This search aims to find the biaxial strain in the (0001) plane at which CaCN2 (R-3m) attains a band gap of 3.414 eV, to within 0.008 eV, using PBEsol calculations in CP2K 2026.2. Runs were possible at -1, -0.5, 0, +0.5 and +1 % and at no other settings, which limits the question to these points.

Starting at 0 %, the calculation returns 3.489 eV.

The result lies above the target, and with only one run the direction is unknown, so a second run follows at +1 %, giving 3.411 eV. This meets the target of 3.414 eV within the tolerance, and the search stops.